The question addressed here is which biaxial strain in the (001) plane gives LaScO3 (Pnma) an in-plane stress of 5.214 GPa, to within 0.600 GPa. Runs are carried out with PBE in Quantum ESPRESSO. Calculations can be run only at the following settings: -2.4, -1.2, +1.2 and +2.4 %.

Starting at -2.4 % yields -6.618 GPa. The value so far is too low. Since more stretching needs more tensile stress, the next setting lies on the side this indicates, and -1.2 % gives -3.162 GPa. Fitting a straight line to the last two results puts the target at roughly +1.7 %. The closest setting that can be used is +1.2 %, and it gives 2.901 GPa. On a linear estimate from the two most recent runs, the target lies near +2.1 %. A run at +2.4 %, the nearest available setting, gives 5.555 GPa. This falls within tolerance, so the search is complete after four runs.